For Na2AgSn (P6_3/mmc), we seek the strain along [0001] under uniaxial stress that brings the volume per atom to 26.04 Å³, allowing a deviation of 0.02 Å³. The values come from UPET calculations with PET-MAD-S 1.6. Calculations are available at 0, +0.75, +1.5 and +2.25 % and at no other settings.

At 0 %, the starting point, the result is 25.70 Å³. It is known that stretching a crystal usually gives it more volume. Given a value that is too low, the search turns to +0.75 %, where the result is 25.87 Å³. Drawing a straight line through the two latest points, one expects the target at roughly +1.50 %. At +1.5 %, the nearest setting available, the calculation gives 26.03 Å³. This lies within the tolerance of the target, and the search ends after three runs.